The task is to find the pressure that gives GeBiSbS4 (I-4m2) a change in volume per atom of -5.355 %. The result may differ from the target by 0.300 %. Each run uses LDA in CP2K. The available settings are limited to 2, 4, 6 and 8 GPa.

The first run is at 2 GPa. It gives -2.807 %. With the starting setting at the edge of what is available and its result above the target, the search can only proceed in one direction. It moves to 4 GPa, where the calculation returns -5.253 %. This is within the tolerance of the target. The search stops here.